# A search among films with (11-20) faces for a given ionisation energy

We look among 11 films with (11-20) faces for one with an ionisation energy of 6.8 eV, within 0.1 eV. The ionisation energy is calculated for one candidate at a time, with rVV10 in VASP 6.6.1. All geometries had been optimized with PBEsol before this work. The table lists the band gap of each candidate, taken from earlier calculations.

| candidate | crystal structure | film | band gap (eV) |
|---|---|---|---|
| GaAuTeSe(11-20) | R3m | 8.6 Å | 0.81 |
| ZnPbPN(11-20) | P3m1 | 3.8 Å | 0.49 |
| Al2O3(11-20) | R3m | 9.1 Å | 3.22 |
| RbLaS2(11-20) | R-3m | 8.5 Å | 2.47 |
| YAlInN3(11-20) | P3m1 | 9.7 Å | 0.47 |
| Ti2SiO3(11-20) | – | 8 Å, Si at the surface | 0.39 |
| In4BiSbP2(11-20) | – | 9 Å, Bi at the surface | 0.77 |
| MgS2(11-20) | R-3m | 7.9 Å | 1.19 |
| BaPbS2(11-20) | R-3m | 8.7 Å | 1.87 |
| LiTaO3(11-20) | R3c | 7.7 Å | 3.10 |
| In2SbP(11-20) | – | 9 Å, Sb at the surface | 0.83 |

In earlier results for films with (11-20) faces, a higher ionisation energy mostly comes with a larger band gap. Candidates are chosen with this in mind.

1. First, RbLaS2(11-20): the ionisation energy is 4.5 eV.
2. Since the value is too low, we try Al2O3(11-20). Its band gap of 3.22 eV is larger. The result is 6.8 eV.

This is the crystal sought. In total, two runs were made.